Which of 10 films that contain phosphorus has an electron affinity of 3.414 eV, within 0.020 eV? We calculate the electron affinity for one candidate at a time, with HSE06@PBE in GPAW 26.7.0. The crystal structures were relaxed beforehand with another method, PBE. We start from the band gap values of the candidates, which come from earlier calculations:

```
candidate         crystal structure                   film  band gap (eV)
Al2GaIn2P5(010)                  Cm                  8.0 Å           2.14
AlGaTlP3(010)                  Imm2                  4.0 Å           2.08
Al3Ga2As3P2(100)               Imm2                  8.0 Å           1.88
BP(10-10)                  wurtzite                 13.8 Å           1.25
Ga3InP4(11-20)                 P3m1                  7.9 Å           2.39
Ga2AsP(100)                  Pmn2_1                  4.0 Å           2.62
Ga6AsP5(100)                     C2                  5.9 Å           1.00
AlGa2P2N(010)                     –  7 Å, P at the surface           2.55
Mg2PBr(11-20)                   R3m                  8.5 Å           1.94
Al4GaAsP4(010)                   Cm                  3.9 Å           2.90
```

Earlier results show a rule for films that contain phosphorus: if the band gap is larger, the electron affinity is mostly smaller. The choice follows this rule. Candidate one is Al3Ga2As3P2(100), and its electron affinity is 3.890 eV. This lies above the target. A crystal with a larger band gap comes next, namely AlGa2P2N(010) (2.55 eV), and the result is 3.502 eV. A straight line through the last two results puts the target at a band gap of about 2.70 eV. Of the crystals left, Ga2AsP(100) (2.62 eV) comes nearest, and it gives 3.467 eV. To come down, we choose Al4GaAsP4(010), whose band gap is larger, at 2.90 eV. Its result is 3.426 eV. This is the crystal we were looking for.